## Selecting from crystals of the WC type by minimum optical phonon frequency

This search covers 11 crystals of the WC type. It seeks a minimum optical phonon frequency of 518.95 cm⁻¹ (tolerance 20.00 cm⁻¹) and calculates it with PBEsol in VASP 6.6.1 for one candidate at a time. The table lists the mean nearest-neighbour distance of every candidate, taken from earlier calculations.

```
candidate  mean nearest-neighbour distance (Å)
ZrSe                                      2.72
AlRu                                      2.55
PtTe                                      2.80
CrC                                       2.02
ZrHf                                      3.12
NbN                                       2.22
CuPt                                      2.65
TaAl                                      2.85
WP                                        2.45
TiAl                                      2.83
AlCu                                      2.57
```

Earlier results for crystals of the WC type show that those with a larger mean nearest-neighbour distance mostly have a lower minimum optical phonon frequency. This guides the choice here.

The first candidate is CrC. Its minimum optical phonon frequency comes out at 577.96 cm⁻¹. That is too high, so a crystal with a larger mean nearest-neighbour distance is next: NbN, at 2.22 Å. It gives 525.71 cm⁻¹. The match to 518.95 cm⁻¹ identifies this crystal as the one sought. Two runs were made in all.